The task is to find which of 11 crystals that contain tin has a Fermi velocity of 10.519 ×10⁵ m/s, within 0.300 ×10⁵ m/s. For this, the Fermi velocity of one candidate after another is calculated with LAK, using VASP 6.6.1. From earlier calculations, the mean nearest-neighbour distance is already available for every candidate. These values are shown below.

```
candidate   structure  mean nearest-neighbour distance (Å)
GeSn             Fmmm                                 2.76
Fe2IrSn         F-43m                                 2.70
TiNi2Sn       Heusler                                 2.67
Pt2Sn          I4/mmm                                 2.74
GeSn            I-4m2                                 2.90
Pt3Sn      Cu3Au type                                 2.88
Pd2SnBi         P-6m2                                 2.85
Ni2AgSn       Heusler                                 2.71
GeSn        NiAs type                                 2.97
Fe2PtSn         F-43m                                 2.73
Li2AuSn         F-43m                                 2.85
```

In earlier results for crystals that contain tin, crystals with a larger mean nearest-neighbour distance mostly showed a higher Fermi velocity. Candidates are therefore picked with this trend in mind.

The search is started with Fe2IrSn. Its Fermi velocity comes out as 4.509 ×10⁵ m/s. A larger mean nearest-neighbour distance should bring the value up, so Pt3Sn is chosen, with 2.88 Å. Its result is 3.098 ×10⁵ m/s. For Pt3Sn, the result moved away from the target rather than towards it. It can be seen that mean nearest-neighbour distance is not the only thing that matters. The search is therefore carried on. A larger mean nearest-neighbour distance should bring the value up, so GeSn (NiAs type) is chosen, with 2.97 Å. Its result is 10.785 ×10⁵ m/s. With this crystal the target is reached, so no further candidates need to be calculated.